### Searching among crystals of three elements for a target effective hole mass

Using HSE06+D3(BJ) in the unnamed plane-wave code, we calculate the effective hole mass of 11 crystals of three elements one at a time until one comes to 2.116 mₑ, within 0.090 mₑ. The crystal structures had been relaxed beforehand with a different method, r2SCAN+D3(BJ). We already have the band gap for each candidate from previous calculations:

| candidate | structure | band gap (eV) |
|---|---|---|
| CdH6C2 | P2_1/c | 4.9 |
| Pt2Sn3S10 | C2/m | 2.1 |
| Ge3As2P | C2/m | 1.0 |
| H2Se6C7 | P-1 | 1.7 |
| ZrHfS4 | P-3m1 | 1.6 |
| HfTiS4 | P-3m1 | 0.9 |
| H8C16S3 | P2_12_12_1 | 3.6 |
| ZnH6C2 | P2_1/c | 5.5 |
| TiGeTe6 | C2/m | 0.6 |
| GeBiTe3 | P-31m | 0.8 |
| H2C7O6 | P-1 | 3.1 |

Among crystals of three elements, a larger band gap has mostly gone together with a larger effective hole mass in earlier results, and we use this to choose. We start with GeBiTe3, whose effective hole mass comes out as 0.446 mₑ. Too low. The next candidate, H2C7O6, has a larger band gap (3.1 eV) and gives 1.732 mₑ. A linear estimate based on the last two results suggests a band gap of about 3.8 eV. We therefore calculate H8C16S3, whose band gap of 3.6 eV is the nearest remaining, and find 4.244 mₑ. The search ends without a match. On the results so far and the rule guiding the search, the crystal sought should have a band gap between 3.1 eV and 3.6 eV, yet none of the untried candidates falls in that range. The closest result was that of H2C7O6, at 1.732 mₑ.